This section follows a search for the pressure that gives Al3As2P (Imm2) a density of 3.39 g/cm³, within 0.01 g/cm³, the density being calculated with GFN1-xTB in tblite 0.8.0. The calculations, however, can be carried out only at the settings 0, 1.5, 3 and 6 GPa, and the answer must therefore be sought among these values.

The first run, at 0 GPa, gives 3.37 g/cm³.

It is known that pressure raises the density. With the current value too low, this fixes the side on which the search must continue, and the run with 1.5 GPa returned 3.44 g/cm³.

No available setting gives a result within the tolerance. The target 3.39 g/cm³ falls between the results for the neighbouring settings 0 GPa and 1.5 GPa, yet both remain too far from it. Of these, 0 GPa comes closest, at 3.37 g/cm³. Interpolating linearly between them, the target would be reached near 0.4 GPa.